Task: find, among 11 crystals that contain palladium, a crystal whose transverse speed of sound is 2.10 km/s (tolerance 0.03 km/s). Method: EAM, program: LAMMPS 22 Jul 2025, one candidate per run.

For each candidate, the mean atomic mass is already available:

```
candidate           mean atomic mass (u)
FeNi3Pd2 (P4mm)                    74.13
AlPd7 (I4/mmm)                     96.49
FeNi2Pd2Pt (C2)                    96.86
Co5Pd (P-3m1)                      66.85
Fe3Pd (C2/m)                       68.49
AuPd4 (R-3m)                      124.53
CoNi12PdPt2 (Fmm2)                 78.74
Ni3Pd5 (Cmm2)                      88.52
Ni2PdPt (Pmm2)                    104.72
NiPd (P-3m1)                       82.56
NiPd2Pt2 (Cm)                     132.34
```

For crystals that contain palladium, earlier results indicate that the transverse speed of sound is mostly lower where the mean atomic mass is higher. The choice of candidates follows this trend. We start with NiPd2Pt2. The result is 2.05 km/s. To raise the result, AuPd4 is taken next, with a lower mean atomic mass of 124.53 u. It gives 1.76 km/s. AuPd4 breaks the rule of thumb: its result is further from the target. Other factors than the mean atomic mass matter here. The search continues. To raise the result, FeNi2Pd2Pt is taken next, with a lower mean atomic mass of 96.86 u. It gives 2.10 km/s. The tolerance is met, and the search ends with this crystal.